The question addressed here is what biaxial strain in the (100) plane gives MgZn3O4 (Cm) a volume per atom of 11.99 Å³, allowing a deviation of 0.02 Å³. It is answered by calculations with r2SCAN in the unnamed plane-wave code. Runs can be carried out at -2.4, -1.2, 0, +1.2 and +2.4 % and at no other settings.

At 0 %, the initial calculation yields 11.81 Å³.

So far the value is too low. It is known that stretching a crystal usually gives it more volume. The search therefore continues with +1.2 %, and the result is 11.93 Å³.

Continuing beyond the last setting to +2.4 % gives 12.03 Å³, as the previous step had not gone far enough.

Neither +1.2 % nor +2.4 %, the two neighbouring settings whose results enclose 11.99 Å³, comes within the tolerance. The nearer result belongs to +2.4 % and amounts to 12.03 Å³. A linear estimate between the two points gives about +1.9 % for the target.